For HfSnS4 (P2/m), the biaxial strain in the (100) plane is varied until the band gap is 0.584 eV within 0.030 eV. Each run is an HSE06 calculation in PySCF. The crystal structures had been relaxed with PBE+D3(BJ) before these calculations. Runs are possible only at -1.5, 0, +1.5 and +3 %.

At +1.5 % the result is 0.295 eV. The value is below the target. A single run says nothing about direction, so -1.5 % is tried as well and gives 0.668 eV. Target bracketed by -1.5 % and +1.5 %. Next run at 0 %, between them: 0.503 eV. No setting meets the target of 0.584 eV. The results of -1.5 % and 0 %, neighbouring settings, lie on either side of it, but neither is within the tolerance. Closest is 0 %, with 0.503 eV. A straight line between the two results reaches 0.584 eV at about -0.7 %.